Transverse strain of Sc2AlGaB2N6 (Cm) as a function of strain along [100] under uniaxial stress

The task for Sc2AlGaB2N6 (Cm) is to find the strain along [100] under uniaxial stress that brings its transverse strain to 0.241 %, within 0.050 %, using PET-MAD-S 1.6 calculations in UPET 0.3.1. Available settings for the runs: -2, -1, +1 and +2 %, and no others.

Run 1, at +2 %, comes out at -0.476 %.

Current result is too low, and a crystal that is stretched in one direction usually shrinks across it. That points to -1 %, which comes out at 0.252 %.

That is within tolerance, so the search stops here.